Finding the biaxial strain in the (001) plane that gives Li6BrClO2 (P4/mmm) a chosen volume per atom

Using PBEsol in the unnamed plane-wave code, we look for the biaxial strain in the (001) plane that brings the volume per atom of Li6BrClO2 (P4/mmm) to 11.904 Å³, with a tolerance of 0.030 Å³. The available settings are limited to -2, -1, 0, +1 and +2 %.

Our first try is at -2 %, which gives 11.464 Å³.
Our current value is too low, and stretching a crystal usually gives it more volume. The search therefore moves to -1 %, which gives 11.610 Å³.
A linear estimate from the last two runs points to about +1.0 %. The nearest setting we can use is +1 %, and it gives 11.918 Å³.
The result is close enough to the target, so we are done after three runs.